Candidates: 10 crystals that contain cobalt. Target: a mean nearest-neighbour distance of 2.37 Å, within 0.03 Å. Method r2SCAN, code VASP 6.6.1, one candidate per run. The mean atomic mass of each candidate is already known and is listed below.

```
candidate   structure  mean atomic mass (u)
TaCo2Ru        P4/mmm                 99.97
NaYCo4O8        F-43m                 33.97
CoNi2       CdI2 type                 58.77
HfCoNiSi2        C2/m                 70.46
MgZnCo2F10         C2                 28.40
Co6NiPd          Pmm2                 64.84
CoPtSiGe           Pm                 88.68
CoTe        NiAs type                 93.27
TaCo          WC type                119.94
MgCo6P4         P-6m2                 45.62
```

In earlier results for crystals that contain cobalt, the mean nearest-neighbour distance is mostly larger when the mean atomic mass is higher. This is used to choose the next candidate.

For NaYCo4O8, the first candidate, the mean nearest-neighbour distance comes out as 1.95 Å. This is too low, so the next candidate has a higher mean atomic mass: CoPtSiGe, with 88.68 u. It gives 2.36 Å. This is the crystal sought, and the search ends.